**CaMgC2O6 (R-3): finding the biaxial strain in the (0001) plane that gives a chosen mean nearest-neighbour distance**

Using PET-OMat-S in UPET 0.3.1, I searched for the biaxial strain in the (0001) plane that brings the mean nearest-neighbour distance of CaMgC2O6 (R-3) to 1.480 Å, within 0.001 Å. Runs can be done at -3, -2, -1 and 0 % and at no other setting.

I started at 0 %, which gave 1.490 Å. The value so far is too high. Since stretching a crystal usually moves its atoms apart, I moved to -1 %, which gave 1.487 Å. A linear estimate from the last two runs points to about -3.3 %. I used -3 %, the closest available setting, and it gave 1.480 Å. Since this lies within the tolerance, no further runs were needed. The search took three runs in total.